The question is at which biaxial strain in the (10-10) plane the strain normal to the plane of YScInN3 (P3m1) reaches 0.483 %. A tolerance of 0.100 % is allowed. Calculations with PET-OMat-S in UPET answer it. We can run the calculation at -1.6, -0.8, +0.8 and +1.6 %, and at no other setting.

First run: at +0.8 %, the value is -0.485 %. The value so far is too low. We know that a crystal that is stretched in a plane usually gets thinner across it. The next setting is therefore -1.6 %. It gives 1.031 %. From the last two runs, a straight line gives about -0.73 %. We take -0.8 %, the nearest setting. It returns 0.505 %. The target of 0.483 % is met within the tolerance. The search stops here.